Search over strain along [001] under uniaxial stress for a chosen uniaxial stress of Ca2Mg4Bi3As (Cm)

The uniaxial stress of Ca2Mg4Bi3As (Cm) was to be brought to −0.73 GPa, within 0.10 GPa, by choosing the strain along [001] under uniaxial stress. Each run used PBE in VASP. Runs were possible only at -2.4, -1.2, +1.2 and +2.4 %.

A first calculation at +1.2 % returned 0.72 GPa. The value so far was too high. Since more stretching needs more tensile stress, the next run used −2.4 %, which gave −1.46 GPa. A straight line through the two latest runs gave about −1.2 % for the target, so the next run was at −1.2 %, the closest available. It gave −0.73 GPa. As this lay within the tolerance, the search stopped here, having used three runs.

Below is the full sequence of runs, given in the order they were performed.

```
strain (%)  uniaxial stress (GPa)
1.2                          0.72
−2.4                        −1.46
−1.2                        −0.73
```